# Step by step: choosing the strain along a shortest lattice vector under uniaxial stress for a wanted ionisation energy in Sc2Te3 (single layer)

The task was to find the strain along a shortest lattice vector under uniaxial stress that brought the ionisation energy of Sc2Te3 (single layer) to 5.236 eV, within 0.008 eV. Each run was a PBE calculation done in VASP. We restricted ourselves to -2, -1, 0, +1 and +2 %, because no calculations could be carried out at any other setting.

We started at 0 % and got 5.316 eV. The result was too high. With only one point we could not know which way to go, so a second run at +1 % followed. It gave 5.318 eV. We had stepped the wrong way. A run on the other side, at -2 %, gave 5.162 eV. A linear estimate from the last two runs put the target near -0.6 %. We used -1 %, the closest setting we could take, and obtained 5.241 eV. That result fell within the tolerance of the target, and we ended the search after four runs.